Runs with r2SCAN in VASP are used to pin down the biaxial strain in the (010) plane at which the volume per atom of Ti4NbN5 (C2/m) equals 10.042 Å³, to within 0.020 Å³. We can run at -1, 0, +1 and +2 % and at no other settings.

Starting at 0 %, the result is 9.778 Å³. Because stretching a crystal usually gives it more volume, and the current value is too low, +1 % is the setting to try next. It gives 9.903 Å³. Drawing a straight line through the last two points puts the target near +2.1 %. We run the nearest available setting, +2 %, and get 10.038 Å³. This meets the target of 10.042 Å³ to within the tolerance, and the search ends.